Which of 15 crystals that contain cadmium has an effective electron mass of 0.264 mₑ, within 0.008 mₑ? You calculate the effective electron mass for one candidate at a time with PBEsol in GPAW.

The following table shows, for each candidate, the band gap that earlier calculations report.

```
candidate     structure  band gap (eV)
CsCdBr2Cl        P4/mmm          0.900
ZnCdGe4O10         Amm2          0.937
CdSiO3              R32          1.698
Ga2CdS4            Cccm          0.755
Zn2Cd2TeSeS2    P-42_1m          0.779
Zn3Cd3Se2S4        P3m1          1.114
Cs2ZnCdO3            Pc          0.870
Cd3TeSeS           Imm2          0.457
SrCdAsI            Pmm2          0.822
MgCdSn2O6        Pmn2_1          1.577
ZnCd4SeS4            Cm          0.920
CdPbTeS            P3m1          0.603
Zn2Cd4Se3S3          Pc          0.785
Cd4TeSeS2           I-4          0.673
HfCd2SnO6            Cm          1.485
```

Past results for crystals that contain cadmium guide the search. In these crystals a larger band gap mostly means a larger effective electron mass. For ZnCdGe4O10, the first candidate, you obtain 0.208 mₑ. To raise the value, you take Zn3Cd3Se2S4, with a larger band gap (1.114 eV), and obtain 0.117 mₑ. The rule of thumb fails for Zn3Cd3Se2S4, whose result lies further from the target. Other factors besides the band gap matter, and the search continues. To raise the value, you take MgCdSn2O6, with a larger band gap (1.577 eV), and obtain 0.213 mₑ. Since the value falls short of the target, CdSiO3 comes next, with a larger band gap of 1.698 eV. It gives 0.263 mₑ. That matches the target of 0.264 mₑ, and the search ends after four runs.